Here is the question. At which biaxial strain in the (111) plane does the in-plane stress of KSrHfBiO6 (F-43m) reach 1.82 GPa, within 0.40 GPa? We answer it with PET-OMat-S+D3(BJ) calculations in UPET. There are runs at -1.5, -0.75, +0.75 and +1.5 %. Those are the only settings we can use.

First try: −1.5 %. That gives −3.82 GPa. The value came out too low. What we know is that more stretching needs more tensile stress. So −0.75 % is the sensible next step. It gives −1.88 GPa.

A linear estimate from the last two points puts the target near +0.68 %. We run at +0.75 %, the closest available setting. That gives 1.87 GPa. This meets the target 1.82 GPa within the tolerance. No more runs are needed.